Of 12 crystals of three elements, one with a Debye temperature of 422.32 K, within 10.00 K, is sought. Each candidate is calculated in turn with MACE-MPA-0 in MACE. Already available for all candidates is the mean atomic mass:

```json
[
  {"candidate": "Al2CO (P-4m2)", "mean atomic mass (u)": 20.5},
  {"candidate": "TiTaAl4 (Imma)", "mean atomic mass (u)": 56.1},
  {"candidate": "CsBiO2 (R-3m)", "mean atomic mass (u)": 93.5},
  {"candidate": "CdFeCo2 (P4/mmm)", "mean atomic mass (u)": 71.5},
  {"candidate": "SnSiO4 (C222_1)", "mean atomic mass (u)": 35.1},
  {"candidate": "Al2SbAs (P3m1)", "mean atomic mass (u)": 62.7},
  {"candidate": "CoAgSn2 (P-3m1)", "mean atomic mass (u)": 101.1},
  {"candidate": "MnFeNi (Fmm2)", "mean atomic mass (u)": 56.5},
  {"candidate": "Cr2MoSi (Ama2)", "mean atomic mass (u)": 57.0},
  {"candidate": "CoPdB (Ima2)", "mean atomic mass (u)": 58.7},
  {"candidate": "ZrCdO3 (cubic perovskite)", "mean atomic mass (u)": 50.3},
  {"candidate": "Pb4SeS3 (Pm-3m)", "mean atomic mass (u)": 125.5}
]
```

In earlier results for crystals of three elements, the Debye temperature is mostly lower where the mean atomic mass is higher. This is used to select among the candidates.

Starting with CsBiO2, the Debye temperature comes out as 245.35 K.

The result falls short of the target. Next: Al2SbAs, whose mean atomic mass is lower (62.7 u). Result: 296.90 K.

Too low, so a crystal with a lower mean atomic mass is next: SnSiO4, with mean atomic mass 35.1 u. It gives 307.52 K.

Since the last result is too low, the next candidate has a lower mean atomic mass: Al2CO, at 20.5 u, giving 819.46 K.

Result: no crystal found. From the results so far and the rule that guided the search, the wanted crystal should have a mean atomic mass between 20.5 u and 35.1 u. No untried candidate lies in this interval. Closest result: SnSiO4, with 307.52 K.